# Finding a wanted effective hole mass among crystals that contain phosphorus

This section looks for an effective hole mass of 0.38 mₑ among 12 crystals that contain phosphorus, with a tolerance of 0.01 mₑ. Calculations use mBJ in VASP and are done one by one. All structures had first been relaxed using PBEsol.

Earlier calculations provide the minimum direct gap for all candidates. They are listed here.

| candidate | structure | minimum direct gap (eV) |
|---|---|---|
| AlGa3In2P6 | Cm | 2.05 |
| In2BP3 | I-4m2 | 1.02 |
| Ga4SbAs2P | P-42m | 1.02 |
| AlGa3AsP3 | R3m | 2.34 |
| In4SbAs2P | P-42m | 0.46 |
| Al3AsP2 | P3m1 | 3.08 |
| In4SbAs2P | Pmm2 | 0.40 |
| Al3As2P | P3m1 | 2.95 |
| GaAlP2 | P3m1 | 2.52 |
| In2BAsP2 | Imm2 | 1.32 |
| In3As2P | P3m1 | 0.84 |
| Ga3As2P | P3m1 | 1.88 |

Earlier results for crystals that contain phosphorus show that those with a larger minimum direct gap mostly have a larger effective hole mass. This guides the choice.

In4SbAs2P (Pmm2) is calculated first. The effective hole mass is 0.11 mₑ. The value is below the target, so we pick a larger minimum direct gap. Al3As2P has 2.95 eV and gives 0.35 mₑ. This is too low. A crystal with a larger minimum direct gap is next: Al3AsP2, with 3.08 eV. It gives 0.38 mₑ. This meets the target of 0.38 mₑ. The search ends here.